We seek the number of layers that brings the minimum direct gap of GeS (Pnma) to 1.286 eV. The tolerance is 0.009 eV. Calculations use LDA in GPAW 26.7.0. Structural relaxation was done separately, with rev-vdW-DF2. Calculations are available only at 1, 2, 3 and 4 layers.

We start at 3 layers. This gives 1.310 eV. The result is too high. To find the direction, we run at 2 layers and obtain 1.439 eV.

Wrong direction. The next setting, 4 layers, lies on the other side and gives 1.287 eV. It matches the target of 1.286 eV within the tolerance. No further runs are needed.